The goal is a mean nearest-neighbour distance of 2.4769 Å, within 0.0010 Å, for PtSnS4 (P3m1), and the setting we vary is the biaxial strain in the (0001) plane. All runs use PBE+D3(BJ) in the unnamed plane-wave code. The settings open to us are -0.8, 0, +0.8 and +1.6 %, and no runs are possible in between.

A first run at 0 % comes out at 2.4839 Å.

Our current value is too high. Physics points the way here: stretching a crystal usually moves its atoms apart. Following that, we moved to -0.8 % and obtained 2.4770 Å.

This meets the tolerance, and the search is finished.